Using the unnamed code and PBE, the Debye temperature of 12 crystals of space group C2 that contain oxygen is calculated one candidate at a time until a value of 464.3 K within 10.0 K is found.

Known values of mean atomic mass for all candidates are given in the following table.

| candidate | mean atomic mass (u) |
|---|---|
| Zr2GeO6 | 39.01 |
| Nb2ZnCdO7 | 43.24 |
| Si3GeO8 | 23.74 |
| V2MnCdO7 | 34.66 |
| Hf3GeO8 | 61.34 |
| SrAg4PbO4 | 79.03 |
| Ti2GeO6 | 29.37 |
| LaScSi2O7 | 32.00 |
| GeC2O6 | 21.41 |
| Sc2B2S5O | 28.78 |
| Si2GeSnO8 | 31.29 |
| Hf2GeO6 | 58.40 |

The choice is guided by earlier results for crystals of space group C2 that contain oxygen, in which a higher mean atomic mass mostly came with a lower Debye temperature. A value of 295.6 K is calculated for the first candidate, Ti2GeO6. A lower mean atomic mass is sought because the last value is too low. The candidate GeC2O6 (21.41 u) is taken and gives 696.4 K. From a straight line through the two most recent points, a mean atomic mass of about 26.02 u is expected to meet the target. Among those left, Si3GeO8 (23.74 u) is nearest, and its result is 468.8 K. This crystal is therefore the one sought, and the search ends after three runs.